This page records a search among 11 silicon-doped crystals for a maximum gap near the Fermi level of 1.426 eV (tolerance 0.090 eV). Calculations were done one by one with r2SCAN in VASP. The distance to the site's neighbours of each candidate is already known from earlier calculations, and I list it in the table below.

| candidate | crystal structure | defect | mean distance to neighbours (Å) |
|---|---|---|---|
| AlAgAs2P2 | C2 | Si-doped, cell of 24 atoms | 2.38 |
| InAlSb2 | R3m | Si-doped, cell of 28 atoms | 2.51 |
| BPS4 | I-4 | Si-doped, cell of 30 atoms | 2.12 |
| AlIn5As4P2 | Pm | Si-doped, cell of 24 atoms | 2.56 |
| Al2GaInN4 | P-42m | Si-doped, cell of 32 atoms | 1.79 |
| Sc3InN4 | I4/mmm | Si-doped, cell of 32 atoms | 2.10 |
| Sc3AlN4 | R-3m | Si-doped, cell of 32 atoms | 2.04 |
| Li4Zn4As3P | P-43m | Si-doped, cell of 24 atoms | 2.50 |
| Y2Sc3N5 | Immm | Si-doped, cell of 30 atoms | 2.55 |
| Ga2AsP | P-4m2 | Si-doped, cell of 32 atoms | 2.37 |
| BPO4 | I-4 | Si-doped, cell of 48 atoms | 1.66 |

Among silicon-doped crystals, a larger distance to the site's neighbours has mostly gone with a smaller maximum gap near the Fermi level in earlier results, so I let that guide which candidate to try.

For Si-doped InAlSb2, the first one I calculated, the maximum gap near the Fermi level is 0.944 eV. Too low. I moved to Si-doped AlAgAs2P2, whose distance to the site's neighbours is smaller at 2.38 Å, and got 1.117 eV. Linear estimate: distance to the site's neighbours of about 2.15 Å. Nearest candidate left: Si-doped BPS4 (2.12 Å), result 2.554 eV. By a straight line through the two latest results, the target lies near a distance to the site's neighbours of 2.32 Å. So next is Si-doped Ga2AsP, at 2.37 Å: 1.414 eV. This crystal fits the target within the tolerance, and I stopped the search after four runs.